### On the share of Ga replaced by Al required for a prescribed volume per atom of Ga4Bi2SbP (I-42m)

Calculations with PBEsol in VASP are used to find the share of Ga replaced by Al at which the volume per atom of Ga4Bi2SbP (I-42m) is 27.545 Å³, within 0.020 Å³. The available runs are restricted to 0, 25, 50, 75 and 100 %, and no intermediate settings can be computed.

The first run, at 100 %, gives 27.929 Å³.
The search began at an extreme of the available settings. The value obtained there was too high, which leaves only settings on one side. Of these, 75 % is taken next and gives 27.838 Å³.
The last step went in the right direction but not far enough. The next run, at 50 %, further along, gives 27.747 Å³.
Since the last step moved towards the target without reaching it, the setting is advanced further, to 25 %, where the value is 27.655 Å³.
The change was in the right direction but insufficient, so the next run is made further on, at 0 %. It yields 27.541 Å³.
The result is within the tolerance, so the search is complete after five runs.
From interpolation between the calculated points, a value of exactly 27.545 Å³ corresponds to about 0.9 %.